## A wanted band gap for AlBiO3 (R3c), reached by changing the pressure

At which pressure does the band gap of AlBiO3 (R3c) come to 2.75 eV? The tolerance is 0.01 eV. Runs are done with PBEsol in VASP. Calculations can be done for 0, 2.5, 5 and 10 GPa and for no other settings.

Run 1, at 0 GPa: 2.79 eV.

An extreme setting was used for the first run. The value it gave was too high. The search can only move one way from there. 2.5 GPa came next. It gave 2.77 eV.

The last two points on a straight line give about 5.0 GPa for the target. The run goes to 5 GPa, the nearest option, and gives 2.75 eV.

The value is within the tolerance. The target was 2.75 eV. Runs made: three runs.